## LuS (rock salt): share of S replaced by Se needed for a given volume per atom

LuS (rock salt), volume per atom. Want 22.38 Å³, within 0.10 Å³. Will scan share of S replaced by Se. PBE calculations in the unnamed plane-wave code. The available settings are 0, 25, 50, 75 and 100 %. Nothing in between can be run.

Initial setting 0 %. Got 19.51 Å³. Too low at the first run, which sat at the edge of the settings. So we can only go one way. The next run uses 50 %. Result: 20.98 Å³.

By a straight line through the last two points, the target lies at about 98 %. The run at 100 %, the closest setting available, gives 22.40 Å³. Close enough to 22.38 Å³. Search done after three runs.